Setting the ionisation energy of MgSiN2 (I-42d) by way of the thickness of a film with (110) faces

The question is at what thickness of a film with (110) faces the ionisation energy of MgSiN2 (I-42d) equals 5.21 eV, give or take 0.01 eV. Each run is a PBE calculation in VASP. The choice is limited to 4.9, 6.5, 8.2 and 9.8 Å. Settings in between can't be run.

At 9.8 Å, the result is 5.30 eV. We started at the end of the range, and the result came out too high. That leaves settings on one side only. Next is 8.2 Å, which gives 5.29 eV. The last step helped but fell short, so we go on to 6.5 Å, which gives 5.21 eV. That is within the tolerance, so the search stops here.